### Finding the biaxial strain in the (0001) plane that gives Sc2GaN3 (P-3m1) the wanted minimum direct gap

Let's find, for Sc2GaN3 (P-3m1), the biaxial strain in the (0001) plane at which the minimum direct gap is 2.65 eV, allowing 0.01 eV either way. The calculations are done with LAK in VASP 6.6.1. Here the choice is fixed in advance: a run is possible at -1.2, 0, +1.2 and +2.4 % and at no other setting.

We start at 0 % and get 2.57 eV.

The result is too low. To find out which way to go, we need a second point, taken at −1.2 %, and it comes out at 2.47 eV.

Drawing a straight line through these two points, the target falls at roughly +1.0 %. We go to +1.2 %, the closest setting we can use, and get 2.63 eV.

Still short of the target after that step, so the next run goes further, to +2.4 %. It gives 2.65 eV.

Here the result is inside the tolerance, and the search is done after four runs.